The aim is to find the pressure at which Mg3ZnO4 (P4/mmm) has a mean nearest-neighbour distance of 2.1112 Å within 0.0020 Å, using PBE calculations in SIESTA. Runs are available only at 0, 2.5, 5 and 10 GPa.

The search starts at 0 GPa, where the value is 2.1339 Å. The result so far is too high. Since pressure usually brings the atoms closer together, the next run uses 2.5 GPa, which gives 2.1222 Å. The last two results, joined by a straight line, point to about 4.9 GPa. We run the nearest available setting, 5 GPa, and obtain 2.1105 Å. The value falls inside the tolerance, and the search ends here.

The complete set of runs, in the order they were made, appears in the table below.

```
pressure (GPa)	mean nearest-neighbour distance (Å)
0	2.1339
2.5	2.1222
5	2.1105
```